The task is to find, among 14 crystals that contain indium, a crystal whose estimated Vickers hardness is 12.1 GPa within 0.3 GPa. The calculations use LDA in VASP 6.6.1. They are done one candidate at a time. Earlier calculations give the volume per atom of each candidate. The table lists these values.

| candidate | volume per atom (Å³) |
|---|---|
| In2BAsP2 (Imm2) | 20.315 |
| GaInN2 (Pmn2_1) | 12.964 |
| Al2In2SbAs3 (Pm) | 26.210 |
| InP (wurtzite) | 24.781 |
| InAlSb2 (P-4m2) | 31.095 |
| InN (wurtzite) | 15.107 |
| GaIn2P3 (Imm2) | 22.968 |
| AlGaIn2Sb4 (P-4m2) | 30.869 |
| AlGaIn2Sb3As (Pmm2) | 29.357 |
| Al3In3As5P (P3m1) | 24.460 |
| GaInN2 (P3m1) | 13.065 |
| AlIn4As2P3 (R3m) | 24.843 |
| Ga2InN3 (P3m1) | 12.386 |
| Ga2InAs2P (P3m1) | 22.984 |

Earlier results for crystals that contain indium show a trend. Those with a larger volume per atom mostly have a lower estimated Vickers hardness. We use this to guide the choice. We start with InP. The result is 5.0 GPa. We are below the target. We pick a crystal with a smaller volume per atom. That is Ga2InN3, with 12.386 Å³, and it gives 12.6 GPa. Linear estimate from the last two results: volume per atom about 13.201 Å³. Closest remaining candidate GaInN2 (P3m1) (13.065 Å³) gives 11.4 GPa. The last result is too low. So the next candidate has a smaller volume per atom: GaInN2 (Pmn2_1), at 12.964 Å³. It gives 11.9 GPa. That crystal meets the target of 12.1 GPa. The search ends after four runs.